## Screening of crystals that contain aluminium for a target Young's modulus

Which of 14 crystals that contain aluminium has a Young's modulus of 46.3 GPa, within 5.0 GPa? Candidates are calculated one after another with MACE-MPA-0, run in MACE 0.3.16. Earlier calculations give the following values of volume per atom for the candidates.

<table>
<tr><th>candidate</th><th>structure</th><th>volume per atom (Å³)</th></tr>
<tr><td>Al4CuRh</td><td>C2/m</td><td>14.2</td></tr>
<tr><td>La4AlCuO8</td><td>C2/m</td><td>13.9</td></tr>
<tr><td>Lu2NbAlO7</td><td>Cm</td><td>14.4</td></tr>
<tr><td>AlCo2Cu</td><td>P-6m2</td><td>11.7</td></tr>
<tr><td>Sc2AlSi2</td><td>Immm</td><td>17.5</td></tr>
<tr><td>BaAlCdSi2</td><td>P3m1</td><td>26.4</td></tr>
<tr><td>AlGaBi2</td><td>Cm</td><td>33.0</td></tr>
<tr><td>Al3GaGeSb2Te</td><td>Cm</td><td>28.6</td></tr>
<tr><td>Hf2Al3Cu</td><td>Cm</td><td>16.9</td></tr>
<tr><td>AlIn2Sb2P</td><td>I-4m2</td><td>30.6</td></tr>
<tr><td>AlSbP2</td><td>Cm</td><td>24.2</td></tr>
<tr><td>AlGaS3</td><td>R32</td><td>18.2</td></tr>
<tr><td>AlCuW</td><td>Imma</td><td>13.6</td></tr>
<tr><td>Al2Ga4PN5</td><td>P3m1</td><td>12.7</td></tr>
</table>

The choice was guided by earlier results for crystals that contain aluminium: where the volume per atom is larger, the Young's modulus is mostly lower.

For Al3GaGeSb2Te, taken first, the Young's modulus is 61.8 GPa.

The result is too high, so a crystal with a larger volume per atom is taken next: AlIn2Sb2P, with 30.6 Å³. It gives 58.8 GPa.

Too high. Next comes AlGaBi2, whose volume per atom is larger (33.0 Å³). Result: 45.9 GPa.

This crystal matches the target, so the search is stopped. Total: three runs.